For a set of 10 crystals of space group P1 that contain sulfur, the task is to find one with a mean nearest-neighbour distance of 2.52 Å, within 0.01 Å. Candidates are calculated one by one with PBEsol in SIESTA.

The candidates and their known mean atomic masses are listed in the table.

```
candidate    mean atomic mass (u)
Li2SnS2O                       35
Ga2HgS4                        67
GeSn3Se3S5                     69
MgCd2HgS4                      72
In2CdSe3S                      87
ZnCu2SiSe3S                    61
In2CdSeS3                      74
Mg2Zn2SeS3                     44
ZnCu2SnSe3S                    73
CdPb3Te2SeS                   138
```

Among crystals of space group P1 that contain sulfur, a higher mean atomic mass has mostly come with a larger mean nearest-neighbour distance in earlier results. The search used this to decide which candidate to try. For the first candidate, Mg2Zn2SeS3, the result is 2.39 Å. Because this is too low, we move to a higher mean atomic mass and calculate ZnCu2SiSe3S, whose mean atomic mass is 61 u. This gives 2.27 Å. ZnCu2SiSe3S moves the result away from the target instead of closer, so other factors besides the mean atomic mass matter. The search goes on. Since the value is too low, the next candidate is In2CdSe3S, with a higher mean atomic mass of 87 u. Its result is 2.56 Å. A straight line through the last two results puts the target at a mean atomic mass of about 83 u. Of the remaining candidates, In2CdSeS3 comes nearest (74 u), and it gives 2.52 Å. This crystal meets the target within the tolerance, which ended the search after four runs.